### Matching a desired band gap within crystals of three elements

This study searches 15 crystals of three elements for a band gap of 0.863 eV within 0.100 eV. Each candidate is evaluated in turn with PBE+D3(BJ) as implemented in GPAW 26.7.0. The calculations employ structures relaxed in advance with PBE. The table below lists the previously known mean atomic mass of each candidate.

```
candidate  structure  mean atomic mass (u)
AlGaS3           R-3                 38.58
GaAlP2         P-4m2                 39.66
Cd2TeSe          R3m                107.85
SrIn2S4         Cccm                 63.64
GaAlN2            Pm                 31.18
GaIn2Sb3        P3m1                110.77
Cd3Se2S           Cc                 87.87
BiSbO4          Cmmm                 65.79
MgCdS2          P3m1                 50.21
HgBiO2      P6_3/mmc                110.39
Na2In3Pb3       Pmmm                126.50
ZnCdSe2         P3m1                 83.93
AlGa3S6           Cm                 42.85
InCuAu          Cmcm                125.11
Si5P6O25         R-3                 20.17
```

The choice of candidates is guided by the observation, from earlier results for crystals of three elements, that a higher mean atomic mass tends to coincide with a smaller band gap.

For the first candidate, Na2In3Pb3, the calculated band gap is 0.000 eV. The result is below the target, so Cd2TeSe, with a lower mean atomic mass of 107.85 u, is calculated next and gives 0.169 eV. Joining the two most recent results with a straight line indicates a mean atomic mass of roughly 31.26 u. GaAlN2, at 31.18 u, is the closest remaining choice and returns 2.576 eV. A straight line through the last two results places the target at a mean atomic mass of about 85.74 u. Of the remaining candidates, ZnCdSe2 (83.93 u) comes closest and gives 0.632 eV. Since the result lies below the target, the next candidate should have a lower mean atomic mass. The choice is BiSbO4 (65.79 u), giving 0.820 eV. This crystal therefore meets the criterion of 0.863 eV, and the search concludes after five runs.